Which of the films with (10-10) faces has the wanted ionisation energy

The task is to find, among 12 films with (10-10) faces, one with an ionisation energy of 8.606 eV, to within 0.200 eV. Each candidate is calculated separately with PBE in SIESTA 5.4.2.

Values of the band gap for all candidates, known from earlier calculations, are given here.

```json
[
  {"candidate": "MgZn3Cd2O6(10-10)", "crystal structure": "–", "film": "10 Å, Cd at the surface", "band gap (eV)": 1.2},
  {"candidate": "HfSiO4(10-10)", "crystal structure": "P6_3mc", "film": "5.1 Å", "band gap (eV)": 4.6},
  {"candidate": "MgZn3CdGeO6(10-10)", "crystal structure": "–", "film": "10 Å, Ge at the surface", "band gap (eV)": 1.5},
  {"candidate": "AlInSe3(10-10)", "crystal structure": "R32", "film": "7.8 Å", "band gap (eV)": 1.0},
  {"candidate": "Al6As5P(10-10)", "crystal structure": "P31m", "film": "6.0 Å", "band gap (eV)": 1.1},
  {"candidate": "Ga5InAs3P3(10-10)", "crystal structure": "P31m", "film": "6.0 Å", "band gap (eV)": 1.0},
  {"candidate": "Sc2AlN3(10-10)", "crystal structure": "P-3m1", "film": "10.8 Å", "band gap (eV)": 0.9},
  {"candidate": "YF3(10-10)", "crystal structure": "P-3m1", "film": "6.8 Å", "band gap (eV)": 7.2},
  {"candidate": "GaSb(10-10)", "crystal structure": "wurtzite", "film": "15.2 Å", "band gap (eV)": 0.5},
  {"candidate": "HfC(10-10)", "crystal structure": "P6_3mc", "film": "9.8 Å", "band gap (eV)": 0.2},
  {"candidate": "Pb3Te2S(10-10)", "crystal structure": "P-3m1", "film": "15.6 Å", "band gap (eV)": 0.6},
  {"candidate": "Cd6TeSe2S3(10-10)", "crystal structure": "P31m", "film": "19.5 Å", "band gap (eV)": 1.1}
]
```

Within films with (10-10) faces, the ionisation energy has mostly been higher where the band gap is larger, according to earlier results. This rule, limited to films with (10-10) faces, steers the choice of candidates.

The search starts with Sc2AlN3(10-10), which gives 3.665 eV. That is too low, so the next candidate has a larger band gap: YF3(10-10), with 7.2 eV. It gives 8.681 eV. This crystal meets the target of 8.606 eV, and the search stops after two runs.